Target effective hole mass: a search across crystals that contain tin

To find which of 9 crystals that contain tin has an effective hole mass of 0.699 mₑ within 0.050 mₑ, I calculated the candidates one by one with AM05 in VASP. All calculations used structures that had previously been relaxed with r2SCAN. The minimum direct gap of each candidate is known from earlier calculations and is listed below.

| candidate | minimum direct gap (eV) |
|---|---|
| ZrSnPb2O6 (P4mm) | 2.626 |
| SrAl2SnO6 (I-42m) | 0.953 |
| SnAs2H5CI3 (Amm2) | 1.193 |
| Ba2ZrSnO6 (P4/mmm) | 2.579 |
| WSnO5 (C2) | 2.364 |
| MgAg2SnS4 (I-42m) | 0.604 |
| Ge4SnTe5 (Cm) | 0.486 |
| SnH5CI3N2 (Amm2) | 0.809 |
| Si4Ge5Sn (I-4) | 1.143 |

For crystals that contain tin, earlier calculations show that the effective hole mass mostly rises with the minimum direct gap: a larger minimum direct gap usually comes with a larger effective hole mass. This guided my choice.

1. Starting with SnH5CI3N2, I obtain 0.122 mₑ.
2. Since the result falls short of the target, the next candidate has a larger minimum direct gap. I took SnAs2H5CI3 (1.193 eV) and obtained 0.824 mₑ.
3. A straight line through the last two results puts the target at a minimum direct gap of about 1.125 eV. Of the remaining candidates, Si4Ge5Sn comes nearest (1.143 eV), and it gives 0.123 mₑ.

Based on the results so far and the rule that guided the search, the crystal I was looking for should have a minimum direct gap between 1.143 eV and 1.193 eV. None of the candidates I had not yet tried falls in that range, so I ended the search after three runs. The closest result was that of SnAs2H5CI3, with 0.824 mₑ.